Calculations with MACE-MPA-0+D3(BJ) in MACE, one candidate at a time, should find which of 12 crystals of space group Fm-3m has a transverse speed of sound of 4.199 km/s within 0.100 km/s. The known mean atomic mass of all candidates appears in the following table.

| candidate | mean atomic mass (u) |
|---|---|
| LiLaSn2O6 | 47.9 |
| NaLiTa2O6 | 48.8 |
| Sr2LuFeO6 | 50.2 |
| Ba2YbSbO6 | 66.5 |
| Sr2ScNbO6 | 40.9 |
| Sr2ZrPdO6 | 46.9 |
| Ba2ZrPdO6 | 56.8 |
| Sr2YFeO6 | 41.6 |
| SrTi2SnO6 | 39.8 |
| Cs2TeI6 | 128.3 |
| Cs2PtI6 | 135.8 |
| Sr2HfPbO6 | 65.7 |

The choice follows a trend from earlier results for crystals of space group Fm-3m: those with a higher mean atomic mass mostly have a lower transverse speed of sound.

A first calculation for LiLaSn2O6 yields 3.742 km/s. The result lies below the target. We therefore turn to SrTi2SnO6, whose mean atomic mass of 39.8 u is lower, and obtain 4.316 km/s. A linear estimate from the last two results points to a mean atomic mass near 41.5 u. The closest remaining candidate is Sr2YFeO6 (41.6 u), which yields 3.429 km/s. Since the value is too low, we choose Sr2ScNbO6, with a lower mean atomic mass of 40.9 u. The calculation gives 4.229 km/s. This value meets the target of 4.199 km/s, so the search has found its crystal.